This search looked for a crystal among 12 crystals of the Cu3Au type whose minimum optical phonon frequency was 122 cm⁻¹ to within 4 cm⁻¹. Each candidate was calculated separately with LDA in SIESTA.

For each candidate, mean nearest-neighbour distance was available from earlier calculations and is shown here.

<table>
<tr><th>candidate</th><th>mean nearest-neighbour distance (Å)</th></tr>
<tr><td>AgPt3</td><td>2.77</td></tr>
<tr><td>CrIr3</td><td>2.65</td></tr>
<tr><td>Al3Co</td><td>2.63</td></tr>
<tr><td>VZn3</td><td>2.62</td></tr>
<tr><td>AuPt3</td><td>2.78</td></tr>
<tr><td>HgPt3</td><td>2.81</td></tr>
<tr><td>Al3Au</td><td>2.81</td></tr>
<tr><td>NiCu3</td><td>2.46</td></tr>
<tr><td>FeNi3</td><td>2.44</td></tr>
<tr><td>HfIr3</td><td>2.75</td></tr>
<tr><td>AgMo3</td><td>2.78</td></tr>
<tr><td>InAg3</td><td>2.91</td></tr>
</table>

Candidates were picked using a trend seen in earlier results for crystals of the Cu3Au type, where those with a larger mean nearest-neighbour distance mostly showed a lower minimum optical phonon frequency. The search began with InAg3, whose minimum optical phonon frequency came out as 106 cm⁻¹. To bring the value up toward the target, HgPt3 was taken next for its smaller mean nearest-neighbour distance of 2.81 Å. The result was 107 cm⁻¹. Being too low, the value called for a crystal with a smaller mean nearest-neighbour distance. HfIr3, at 2.75 Å, was chosen and gave 139 cm⁻¹. The result was above the target, so the next candidate had a larger mean nearest-neighbour distance. This was AuPt3 (2.78 Å), which gave 119 cm⁻¹. With a result within the tolerance around the target of 122 cm⁻¹, this crystal was taken as the match after four runs.